For BN (single layer), a minimum direct gap of 6.07 eV is wanted, within 0.01 eV. The biaxial strain in its plane that gives it is found from HSE06@PBE calculations in GPAW. The crystal structures were relaxed beforehand with PBEsol. This is a different method. Calculations can be carried out at -1.5, -0.75, 0, +0.75 and +1.5 %, and at no other settings.

First, 0 % is tried. It gives 6.13 eV. Too high a value is obtained. One run does not show the direction. A second run is therefore made at +0.75 %, with 6.07 eV. The tolerance is met, so no further runs are needed.